The target is an in-plane stress of 3.461 GPa for ZrTi3O8 (C222), with a tolerance of 0.500 GPa, and the setting to be varied is the biaxial strain in the (100) plane. The calculations are done with PBEsol in VASP 6.6.1. For this question, the available settings are -2.4, -1.2, +1.2 and +2.4 %. Runs at any setting in between cannot be made.

The initial run is made at −1.2 % and gives −2.455 GPa. More stretching needs more tensile stress, as is known from physics. With the current value too low, this fixes the side on which the next setting lies, and +1.2 % was therefore run. Its result was 2.400 GPa. The last step went in the right direction but not far enough, so the next run is made further on, at +2.4 %. It gives 4.751 GPa. The target of 3.461 GPa lies between the results for +1.2 % and +2.4 %, which are neighbouring settings, yet neither result falls within the tolerance. The closest is +1.2 %, with 2.400 GPa. A straight line between the two results reaches the target at about +1.7 %.